Target elastic constant C44 in crystals that contain nickel

Which of 12 crystals that contain nickel has an elastic constant C44 of 65 GPa, within 3 GPa? We calculate the elastic constant C44 for one candidate at a time with PET-OMat-S in UPET. The table lists the volume per atom of each candidate from earlier calculations.

```
candidate	structure	volume per atom (Å³)
In2Ni2Cu	P3m1	16.36
Li2Mg4NiPt	R-3m	16.22
NiCu4Ag2	I4mm	13.34
NiCuAg	P3m1	13.47
ThNi5	P6/mmm	13.94
NiCu2Ag	P4/mmm	12.97
MgCdNi4O8	I-4m2	10.90
Ni2PdRuSi8	P4/mmm	14.41
Ni9PdPt2	P4/mmm	12.07
LiMn2NiSb2	R3m	18.14
Ni6Si2Ge	P-6	11.36
NiIr	P-3m1	12.99
```

Among crystals that contain nickel, a larger volume per atom mostly goes with a lower elastic constant C44. Earlier results show this, and the search uses it.

We start with NiIr. It gives 79 GPa. Too high. We pick a candidate with a larger volume per atom, Ni2PdRuSi8 (14.41 Å³). The result is 39 GPa. A linear estimate from the last two results gives a volume per atom of about 13.49 Å³. The closest remaining candidate is NiCuAg, at 13.47 Å³. The result is 41 GPa. This is too low. So a crystal with a smaller volume per atom is next: NiCu4Ag2, with 13.34 Å³. It gives 65 GPa. This crystal meets the target of 65 GPa. The search ends here.